## Screening crystals of three elements for a target Young's modulus

Among 9 crystals of three elements, the task is to find a crystal whose Young's modulus is 25.0 GPa to within 6.0 GPa. The Young's modulus is calculated with PET-OMat-S, in UPET 0.3.1, candidate by candidate.

Below is the mean nearest-neighbour distance of each candidate, taken from earlier calculations.

```
candidate	mean nearest-neighbour distance (Å)
Al4As3P (Pmm2)	2.436
CrCoO3 (R32)	1.945
CoAuSn2 (Pmma)	2.612
VAgTe2 (R-3m)	2.850
Al3Ga3Fe2 (P2/m)	2.374
ZnSiS3 (R3c)	2.303
ZrTiH2 (Pmm2)	1.940
Y2AlAg5 (R-3m)	2.930
GaIn4As5 (Imm2)	2.605
```

Earlier results suggest that, within crystals of three elements, the Young's modulus is mostly lower where the mean nearest-neighbour distance is larger. This informs the next choice. First comes ZnSiS3. Its Young's modulus is 77.2 GPa. The last result is too high, so a crystal with a larger mean nearest-neighbour distance comes next: Al4As3P, at 2.436 Å. It gives 103.2 GPa. Contrary to the rule of thumb, the result for Al4As3P moves away from the target, so the mean nearest-neighbour distance is only a rough guide. The search continues. As the value is above the target, VAgTe2 is chosen next for its larger mean nearest-neighbour distance of 2.850 Å. It yields 23.3 GPa. That matches the target of 25.0 GPa within the tolerance, so this is the crystal looked for, found after three runs.